The aim is to find, among 14 crystals that contain magnesium, one with a shear modulus of 92.2 GPa, within 3.0 GPa. Candidates are calculated one by one with PBEsol in VASP. The volume per atom of every candidate is known from earlier calculations:

| candidate | structure | volume per atom (Å³) |
|---|---|---|
| Mg3Zn3Te2Se4 | Cm | 26.214 |
| Ca3MgO4 | P4/mmm | 12.716 |
| MgSiO3 | Cm | 9.905 |
| Ca2MgCd3Sb4 | Cm | 27.862 |
| MgZnPI | P3m1 | 27.793 |
| Mg2Hg2SeS3 | Fmm2 | 24.761 |
| Mg2ZrTiO6 | P4/mmm | 12.258 |
| MgNi2O3 | P-3m1 | 9.063 |
| Mg2ZnCdO4 | P4mm | 10.597 |
| Mg4Se3S | P3m1 | 25.195 |
| Mg3CdI2N2 | Cmm2 | 22.029 |
| BaMgGa3 | I-4m2 | 22.999 |
| MgPb2SeS2 | I4/mmm | 24.082 |
| MgSiO3 | R3c | 8.423 |

Within crystals that contain magnesium, earlier results indicate that the shear modulus is mostly lower where the volume per atom is larger. This guides which candidate comes next. First calculated is Mg4Se3S: 15.2 GPa. This is too low, so the next candidate has a smaller volume per atom: Mg2ZnCdO4, at 10.597 Å³. It gives 69.8 GPa. Since the result lies below the target, MgSiO3 (R3c) comes next, with a smaller volume per atom of 8.423 Å³. Its value is 149.3 GPa. By a linear estimate from the last two results, the target lies near a volume per atom of 9.984 Å³. The closest candidate left is MgSiO3 (Cm) (9.905 Å³), which yields 38.3 GPa. A straight line through the last two results puts the target at a volume per atom of about 9.185 Å³. Of the remaining candidates, MgNi2O3 comes nearest, at 9.063 Å³, and gives 94.2 GPa. This crystal fits the target, and no further candidates are needed.